## Selecting the pressure for a given mean nearest-neighbour distance in AlNi3 (Cu3Au type)

This section seeks the pressure for which AlNi3 (Cu3Au type) attains a mean nearest-neighbour distance of 2.482 Å, allowing a deviation of 0.003 Å. The mean nearest-neighbour distance is calculated with EAM using LAMMPS. Runs were possible at 0, 4, 8, 12 and 16 GPa only, and the discussion below is confined to these settings.

At 0 GPa, the initial calculation yields a value of 2.498 Å.

At 4 GPa, the calculation gives 2.481 Å. This setting was selected because the preceding value was too high and because pressure usually brings the atoms closer together.

The result agrees with the target of 2.482 Å to within the tolerance, so no further runs are required.

Interpolation between the calculated points indicates that exactly 2.482 Å would correspond to a setting of about 3.76 GPa.